# Matching a target ionisation energy within a set of films that contain tellurium

We search 9 films that contain tellurium for an ionisation energy of 5.42 eV, within 0.04 eV, and calculate the ionisation energy for one candidate at a time with PBE in Quantum ESPRESSO. The following table shows the band gap of the candidates, which earlier calculations provide.

| candidate | crystal structure | film | band gap (eV) |
|---|---|---|---|
| Pb5Te4Se(100) | C2/m | 19.8 Å | 0.794 |
| MgTe(10-10) | wurtzite | 8.0 Å | 2.491 |
| TeO2(010) | P2_12_12_1 | 7.7 Å | 3.015 |
| K2SnTe3(001) | Cmce | 4.4 Å | 1.462 |
| Zn2TeSe(11-20) | R3m | 8.4 Å | 1.670 |
| CdHg4Te5(100) | I-4m2 | 4.7 Å | 1.291 |
| Mg3Cd3Te2SeS3(10-10) | P31m | 6.5 Å | 2.111 |
| ZnHg4Te5(100) | I-4m2 | 7.0 Å | 0.766 |
| ZnCdTe2(11-20) | R3m | 6.8 Å | 1.557 |

To choose the next candidate, I rely on earlier results for films that contain tellurium: those with a larger band gap mostly have a higher ionisation energy.

We begin the search with Pb5Te4Se(100). Its ionisation energy comes out as 4.82 eV. Since the last value is too low, the next candidate is Mg3Cd3Te2SeS3(10-10), with a larger band gap of 2.111 eV. We obtain 5.92 eV. A linear estimate from the last two results points to a band gap of about 1.512 eV. ZnCdTe2(11-20) comes closest among those left, with 1.557 eV, and gives 5.27 eV. A straight line through the last two results places the target at a band gap of about 1.685 eV. Of the remaining candidates, Zn2TeSe(11-20) comes closest (1.670 eV), and it gives 5.44 eV. That is close enough to 5.42 eV, and the search ends with this crystal.